Matching a required formation energy within crystals of space group Fmm2 that contain tin

Of 10 crystals of space group Fmm2 that contain tin, which reaches a formation energy of 0.296 eV/atom, within 0.060 eV/atom? Calculations with PBE in VASP answer this, one candidate at a time. Earlier calculations give the volume per atom for each candidate, as follows.

```
candidate       volume per atom (Å³)
ScAl4Fe4Sn4                     16.9
Li2Ag2Sn2Sb3As                  27.2
Si4Ge3Sn                        23.3
Na2SnI3Br3                      46.1
Si2GeSn2C3                      15.7
Rb2SnI3Br3                      42.1
K2Au8GeSn3                      24.1
K2SnI3Br3                       40.7
Cs2SnI3Br3                      44.5
Si4GeSn3                        26.1
```

The choice is guided by earlier results for crystals of space group Fmm2 that contain tin: a larger volume per atom usually comes with a lower formation energy.

1. For Cs2SnI3Br3, the first candidate, the formation energy is -1.197 eV/atom.
2. The value falls short of the target, so the next candidate has a smaller volume per atom. Si2GeSn2C3, at 15.7 Å³, gives 0.493 eV/atom.
3. Drawing a straight line through the two most recent results points to a volume per atom of roughly 19.1 Å³. Among the candidates left, ScAl4Fe4Sn4 lies closest, at 16.9 Å³, and its calculation returned -0.019 eV/atom.

The search found no match. By the results and the search rule, the wanted crystal should have a volume per atom from 15.7 Å³ to 16.9 Å³, and no untried candidate lies in that range. The closest result was 0.493 eV/atom, for Si2GeSn2C3.